For TiN (rock salt), the biaxial strain in the (001) plane is sought at which the in-plane stress equals -11.48 GPa within 1.00 GPa. All runs use MEAM in LAMMPS. Of all possible settings, only -1.5, -0.75, +0.75 and +1.5 % are covered by calculations.

A first calculation at -0.75 % returns -5.40 GPa.

So far the result is too high, and more stretching needs more tensile stress. The search therefore moves to -1.5 %, which gives -11.29 GPa. With that, the result lies within the tolerance, and the search stops after two runs.